Using PBEsol in Quantum ESPRESSO, we searched for the share of Ba replaced by Pb giving a density of 5.077 g/cm³ for BaSe (rock salt), to within 0.200 g/cm³. The search was limited to the settings for which runs were possible, namely 0, 25, 50, 75 and 100 %.

We started at 50 %, which gave 6.527 g/cm³. Too high, with no direction known from one run: the next run was at 0 % and gave 5.093 g/cm³. It was within the tolerance, so the search stopped there.